In this example we search for a value of the biaxial strain in the (111) plane. At that value, the density of Cs2AgBiCl6 (Fm-3m) should be 4.035 g/cm³, give or take 0.005 g/cm³. We use CHGNet 0.3.0 in the chgnet package for every run. Only the following settings can be chosen for a run: -3.6, -2.4, -1.2 and 0 %.

The first run is at −2.4 %. It gives 4.078 g/cm³. The current value is too high. Here the physics helps, since stretching a crystal usually lowers its density. The next setting is therefore 0 %. It gives 4.025 g/cm³.

The target lies between the results at −2.4 % and 0 %. So we try −1.2 %, which lies between them. It gives 4.050 g/cm³. The settings −1.2 % and 0 % are neighbours. The target of 4.035 g/cm³ lies between their results. Neither result is within the tolerance, though. The closer one is 0 %, with 4.025 g/cm³. A straight line between the two results reaches the target at about −0.5 %.